# Finding the pressure that gives NbCu6Mo (P-6m2) a prescribed lattice parameter c

For NbCu6Mo (P-6m2), the lattice parameter c depends on the pressure. The aim is to find the setting that gives 4.1261 Å within a tolerance of 0.0030 Å, and r2SCAN calculations in VASP are used for this. Only a limited set of settings is available for the calculations, namely 0, 2, 4 and 8 GPa.

A first run is made at 0 GPa, and a value of 4.1426 Å is obtained. It is known that pressure usually shortens the lattice parameters. With the current value too high, the setting is therefore moved to 2 GPa, and 4.1279 Å is obtained. The required value, 4.1261 Å, is reproduced within the tolerance, and the search is concluded.